Here is the question. Which of these 10 crystals of three elements has a mean nearest-neighbour distance of 2.7821 Å, within 0.0300 Å? We calculate the mean nearest-neighbour distance one candidate at a time, with PET-OMAD-S in UPET.

Each candidate comes with a known mean atomic mass. The table shows these values.

| candidate | mean atomic mass (u) |
|---|---|
| Hf2PC (R-3m) | 100 |
| Y2CdS4 (spinel) | 60 |
| Ag3AuSn4 (P2/m) | 124 |
| KNbO3 (R3m) | 36 |
| ScAgSn (half-Heusler) | 91 |
| HgCdTe2 (Pmc2_1) | 142 |
| TaCuW2 (F-43m) | 153 |
| CrW3O12 (R-3) | 50 |
| Li2CuSn (F-43m) | 49 |
| CaFe2As2 (I4/mmm) | 60 |

For crystals of three elements, a higher mean atomic mass mostly goes with a larger mean nearest-neighbour distance. That is what earlier results show. So it guides which candidate we pick.

We calculate KNbO3 first and get 2.0717 Å. Below target. We go to Ag3AuSn4, with its higher mean atomic mass of 124 u, and get 2.8005 Å. This is close enough to 2.7821 Å. So this crystal is the one we wanted.